Target volume per atom of Ti5Al2C3 (R-3m) via control of strain along [11-20] under uniaxial stress

Objective: find the strain along [11-20] under uniaxial stress at which the volume per atom of Ti5Al2C3 (R-3m) reaches 13.019 Å³ within 0.010 Å³. Each run is a HISS calculation in the unnamed code. Runs are available only at the following settings: -1, 0, +1 and +2 %.

Run 1, at 0 %: 12.841 Å³.

As stretching a crystal usually gives it more volume, a value that is too low indicates on which side to continue. The next run uses +2 % and yields 13.012 Å³. The search is terminated: the tolerance is satisfied after two runs.